This search determined the biaxial strain in the (001) plane at which the volume per atom of HfTi2NbO8 (Cm) equalled 13.540 Å³ within 0.030 Å³, using SevenNet-l3i5 in SevenNet 0.13.0. The runs were restricted to the following settings: -0.75, 0, +0.75 and +1.5 %.

A first calculation at +0.75 % yielded 13.613 Å³. The value so far was too high. Since stretching a crystal usually gives it more volume, the next run used 0 %, which gave 13.485 Å³. The results for the neighbouring settings 0 % and +0.75 % lay on either side of 13.540 Å³, and both were outside the tolerance. The closest was 13.485 Å³, obtained with 0 %. Interpolating linearly between the two results gave about +0.32 % for the target.